# Finding the biaxial strain in the (0001) plane that gives MoP (WC type) a target density

We want to find the biaxial strain in the (0001) plane at which MoP (WC type) has a density of 7.309 g/cm³, to within 0.008 g/cm³, using r2SCAN in VASP. Only the settings -1.5, -1, -0.5 and 0 % are available for runs, so the search is limited to these.

At −0.5 %, the first calculation yields 7.360 g/cm³. Our current value is too high. Physics points the way here: stretching a crystal usually lowers its density. Following that, we moved to 0 % and obtained 7.308 g/cm³. This meets the tolerance, and the search is finished.